Search over 12 crystals of space group Cm for an effective electron mass of 0.400 mₑ, to within 0.030 mₑ. Calculations: PBEsol in VASP, one crystal at a time. Previously calculated minimum direct gap per candidate:

```
candidate     minimum direct gap (eV)
NbVWO8                           1.86
Al4Ga2Sb3As3                     0.33
Zn5PbSe4S2                       1.50
Ga3SbAsP                         0.35
Cs6ZnSnS6                        1.95
Cd7HgSe8                         0.31
YScAlN3                          0.60
Sc3AlGa3N7                       1.27
Zn3CdHgTe5                       0.56
Mg4TeSeS2                        1.91
Zn3HgSe4                         0.45
MgVSbO6                          1.88
```

Earlier results for crystals of space group Cm show that those with a larger minimum direct gap mostly have a larger effective electron mass. Used this to choose the next candidate.

First candidate: Al4Ga2Sb3As3, effective electron mass 0.070 mₑ. Since the last result is too low, tried YScAlN3 (a larger minimum direct gap, 0.60 eV) and got 0.224 mₑ. The value is too low, so the next pick has a larger minimum direct gap. Sc3AlGa3N7, with 1.27 eV, gives 0.415 mₑ. Match found: this is the crystal that was looked for. Search closed.